The target is a mean nearest-neighbour distance of 2.6678 Å, with a tolerance of 0.0400 Å, among 11 crystals of space group P4/mmm. Each candidate is calculated in turn with WC in SIESTA 5.4.2.

Below, each candidate is shown with its mean atomic mass, which is available in advance.

```
candidate   mean atomic mass (u)
Cs2LiGaI6                    110
BaSrTi2O6                     42
TiNbN2                        42
Sr2TiTaO6                     50
SrCaPBr                       60
ZrTaPb2O6                     78
Sr2MnCoO5                     41
La2NiSiTe6                   113
Sr2TiVO6                      37
Rb2AuSbI6                    125
BaCa2PbO                      88
```

The choice of candidates follows a pattern seen in earlier results for crystals of space group P4/mmm: a higher mean atomic mass mostly comes with a larger mean nearest-neighbour distance.

1. Starting with Sr2TiTaO6, the calculation gives 2.1281 Å.
2. That is too low, so a crystal with a higher mean atomic mass comes next: BaCa2PbO, with 88 u. It gives 2.7171 Å.
3. Following a straight line through the previous two results, a mean atomic mass of about 85 u should hit the target. The candidate nearest to that is ZrTaPb2O6 (78 u), giving 2.1913 Å.

The search closes here with no crystal found, after three runs. Expected range for mean atomic mass, from the results and the search rule: 78 u to 88 u. No candidate that is still untried lies within it. Closest result: 2.7171 Å, for BaCa2PbO.